Calculations with PBEsol in VASP were run for AlAgO2 (P6_3/mmc) to find the pressure giving a band gap of 1.70 eV, within 0.01 eV. The available settings were 0, 2, 4 and 8 GPa, and no runs were made at other values.

The search began with a run at 0 GPa and a result of 1.57 eV.

The opening run sat at one end of the range of settings, and its result was too low. That left settings on one side only, and the run at 4 GPa that followed gave 1.64 eV.

The last two runs, joined by a straight line, pointed to about 7.4 GPa. The next run was therefore made at 8 GPa, the nearest available setting, and gave 1.70 eV.

That result was close enough to 1.70 eV, so the search stopped after three runs.